### Matching a wanted Young's modulus within a set of crystals of four elements

Among 10 crystals of four elements, one was sought whose Young's modulus came to 266 GPa, to within 8 GPa. The candidates were calculated one by one with PET-OMat-S, using UPET.

Values of the mean nearest-neighbour distance, known for each candidate from earlier work, are given in the table below.

| candidate | mean nearest-neighbour distance (Å) |
|---|---|
| ZrTi2WN4 (P2/m) | 2.1485 |
| MnCoPd3Pt3 (P-4m2) | 2.7411 |
| CeFeNiSi (Cmcm) | 2.4729 |
| NiPdBiSb (P3m1) | 2.6720 |
| TiWSi2Ge2 (Amm2) | 2.6700 |
| Mg3Zn3Se5S (Cm) | 2.4790 |
| NbNiRuSi2 (I-4m2) | 2.4249 |
| ZrInAuPd (P4mm) | 2.9040 |
| Cd3CoAgRu3 (P4mm) | 2.7115 |
| VCo6Si3Ge3 (P6mm) | 2.3783 |

Previous results had indicated that, among crystals of four elements, a larger mean nearest-neighbour distance usually meant a lower Young's modulus, and candidates were chosen with this in view.

The first candidate was ZrTi2WN4, whose Young's modulus came out at 329 GPa. The value lay above the target. The next candidate therefore had a larger mean nearest-neighbour distance: VCo6Si3Ge3, with 2.3783 Å, which gave 266 GPa. This crystal was therefore the one sought, and the search ended after two runs.